This search looks among 14 crystals of space group P4/mmm that contain chlorine for one whose density is 4.3 g/cm³ within 0.1 g/cm³, calculating candidates one by one with PBE in GPAW. For each candidate, the mean atomic mass is already available, as shown in the following table.

```
candidate   mean atomic mass (u)
CsBaBr2Cl                   93.1
SrMgCl4                     42.3
Rb2PdCl4                    59.9
NaHgCl2                     73.6
CsSnBr2Cl                   89.4
Rb2AgBiCl6                  70.0
CuAgCl2                     60.6
CsSnICl2                    89.9
K2SnPbCl6                   61.7
CsSnBrCl2                   80.5
CsPbBr2Cl                  107.1
Cs2GePbCl6                  75.8
K2PdCl4                     46.6
K2FeCuCl6                   41.0
```

Earlier results for crystals of space group P4/mmm that contain chlorine show that those with a higher mean atomic mass mostly have a higher density, and this guided the choice of candidates.

We begin with Rb2PdCl4, which gives 2.9 g/cm³.

Since the result lies below the target, we turn to a crystal with a higher mean atomic mass, namely CsBaBr2Cl (93.1 u), which yields 3.2 g/cm³.

With the result too low, the search moves to CsPbBr2Cl, whose mean atomic mass of 107.1 u is higher, and obtains 4.3 g/cm³.

This is the crystal that was sought, and the search ends here.